Calculations with PBEsol in SIESTA are used to search 11 crystals that contain lithium for one whose formation energy comes to -0.3163 eV/atom, allowing a deviation of 0.0400 eV/atom, with one candidate calculated at a time. The table below lists the candidates together with their mean atomic mass, which is already known.

| candidate | structure | mean atomic mass (u) |
|---|---|---|
| LiZnCu2 | Heusler | 49.9 |
| Li6CO | P-6m2 | 8.7 |
| LiAg7 | Fm-3m | 95.3 |
| LiMgSb | half-Heusler | 51.0 |
| Na5LiS3 | Imm2 | 24.2 |
| Li4Zn4As3P | P-43m | 45.4 |
| LiMnPd2 | Heusler | 68.7 |
| Li8TiO6 | R-3 | 13.3 |
| NaLi2Sb | Heusler | 39.7 |
| Li2VSe2 | Fmm2 | 44.6 |
| Li4La4SiGe5 | Cm | 69.6 |

Among crystals that contain lithium, a higher mean atomic mass has mostly gone together with a higher formation energy in earlier results, which provides a guide for the search.

1. Starting with NaLi2Sb, the calculation gives a formation energy of -0.6107 eV/atom.
2. The result lies below the target, so the next candidate should have a higher mean atomic mass. This is LiMgSb, whose mean atomic mass is 51.0 u, and it yields -0.3703 eV/atom.
3. Since this is too low, a crystal with a higher mean atomic mass is taken next: LiMnPd2, with a mean atomic mass of 68.7 u, which gives -0.3033 eV/atom.

With this result, the crystal in question is identified as the one that was sought, after three runs in total.